Among 10 crystals that contain strontium, the one with a density of 5.08 g/cm³ is to be found, to within 0.04 g/cm³. The candidates are calculated one at a time in LAMMPS 22 Jul 2025 with rigid-ion Morse.

The following table lists the mean atomic mass of each candidate, which is already known.

```
candidate      structure  mean atomic mass (u)
Ba4SrZr5O15         Cmmm                 53.32
Sr3ZrSn2O9        P4/mmm                 49.03
SrSc2ZrO6         Pmc2_1                 36.48
Sr3Ti2SnO9          Cmmm                 41.42
Ba2SrCaSn4O12     I4/mmm                 53.46
SrZrAl2O6           Imm2                 32.88
Sr4ZrO6             R-3c                 48.88
Sr3Ti2SnO9        P4/mmm                 41.42
Sr4ZrTi3O12         Pmmm                 38.86
Sr2ZrO4           I4/mmm                 47.21
```

From earlier results it is known that, for crystals that contain strontium, the density is mostly higher when the mean atomic mass is higher. This rule, which is limited to crystals that contain strontium, is followed here.

First, Sr3Ti2SnO9 (Cmmm) is calculated, and a value of 5.49 g/cm³ is found. A lower mean atomic mass should bring the value down, so SrSc2ZrO6 is chosen, with 36.48 u. Its result is 4.95 g/cm³. A straight line through the last two results puts the target at a mean atomic mass of about 37.67 u. Of the remaining candidates, Sr4ZrTi3O12 comes nearest, with 38.86 u, and gives 5.09 g/cm³. The crystal that was sought has thus been found.